At which biaxial strain in the (100) plane does the band gap of MgZn2O3 (I-4m2) come to 1.241 eV, within 0.007 eV? Calculations with PBEsol in VASP answer the question. For this question, the data set offers runs at -1, 0, +1 and +2 % and nowhere else.

Starting at 0 %, the calculation gives 1.373 eV. Too high, but one run leaves the direction unknown. We therefore run at +2 %, which yields 1.241 eV. The target, 1.241 eV, is reached within the tolerance, and the search stops.